## ZnSe (zinc blende): adjusting biaxial strain in the (001) plane to obtain a required isotopically pure lattice thermal conductivity at 300 K

The isotopically pure lattice thermal conductivity at 300 K of ZnSe (zinc blende) is to be brought to 18.5 W/(m K), within 0.2 W/(m K), by adjusting the biaxial strain in the (001) plane. All runs use PBEsol in VASP 6.6.1. Only the settings 0, +0.8, +1.6 and +2.4 % are accessible to the calculations.

At 0 %, the initial calculation yields 20.3 W/(m K). An extreme setting was used for the first run, and the resulting value exceeded the target. The remaining settings all lie on one side of it. Of these, +0.8 % came next and gave 19.5 W/(m K).

The straight line through the previous two results meets the target at about +1.80 %. Taking the nearest available setting, +1.6 %, the value obtained is 18.8 W/(m K). Because the previous step fell short, the search proceeds further, to +2.4 %. The value obtained is 17.9 W/(m K). Although the target of 18.5 W/(m K) lies between the results for the neighbouring settings +1.6 % and +2.4 %, neither is within the tolerance. The closest result belongs to +1.6 %, namely 18.8 W/(m K). By linear interpolation, the target would be reached at approximately +1.87 %.